Which biaxial strain in the (001) plane brings the minimum direct gap of BaCaLuAsO6 (P4_2/mmc) to 2.79 eV, within 0.02 eV? The answer is sought with PBE in Quantum ESPRESSO. Calculations are available only at the following settings: -1, 0, +1 and +2 %.

Starting at 0 %, the run gives 3.09 eV. This is too high, and one run does not show which way to go. A second run at -1 % gives 3.24 eV. The linear estimate from the last two runs is about +2.0 %. We take +2 %, the nearest setting available, and obtain 2.78 eV. That falls within the tolerance, which ends the search. It took three runs in total.

Each run mentioned so far appears in the table below, listed in the order of calculation.

```
strain (%)	minimum direct gap (eV)
0	3.09
-1	3.24
2	2.78
```